### Setting the density of SrHfAl2O6 (R32): a search over pressure

At which pressure does the density of SrHfAl2O6 (R32) reach 7.30 g/cm³, within 0.03 g/cm³? This is answered with r2SCAN calculations in VASP. Runs are available only at 0, 4, 8 and 16 GPa.

The search begins at 4 GPa, with a result of 6.94 g/cm³. Current result: too low. Because pressure raises the density, the search moves to 16 GPa. Result: 7.30 g/cm³. This meets the target of 7.30 g/cm³ within tolerance, so no further runs are needed.